Finding the biaxial strain in the (100) plane that gives ZnSnF6 (Pm) a set volume per atom

Task: find the biaxial strain in the (100) plane at which the volume per atom of ZnSnF6 (Pm) reaches 12.831 Å³ within 0.050 Å³, using PBE calculations in the unnamed plane-wave code. The calculations can be run at -4.5, -3, -1.5 and 0 % and at no other setting.

The first run, at 0 %, gives 13.756 Å³. So far the value is too high, and stretching a crystal usually gives it more volume. This points to -1.5 %, giving 13.396 Å³.

The last two runs, joined by a straight line, point to about -3.9 %. At -4.5 %, the closest available, the result is 12.850 Å³. The target of 12.831 Å³ is met within the tolerance, and the search stops here.